# The mean nearest-neighbour distance of LiPtRhBi (F-43m) as the pressure is varied

At which pressure does the mean nearest-neighbour distance of LiPtRhBi (F-43m) come to 2.8081 Å, within 0.0030 Å? We answered this with PBE calculations in GPAW. Only 0, 3, 6 and 9 GPa are available as settings for the runs.

The run at 9 GPa gives 2.7450 Å. It is known that pressure usually brings the atoms closer together. The result so far was too low, so the next setting was 6 GPa. This gave 2.7644 Å. A straight line through the last two runs points to about -0.8 GPa. The run at 0 GPa, the nearest setting, gives 2.8094 Å. This meets the target within the tolerance. The search required three runs.

All runs described above are collected in the following table, in order.

\begin{tabular}{lr}
\hline
pressure (GPa) & mean nearest-neighbour distance (Å) \\
\hline
9 & 2.7450 \\
6 & 2.7644 \\
0 & 2.8094 \\
\hline
\end{tabular}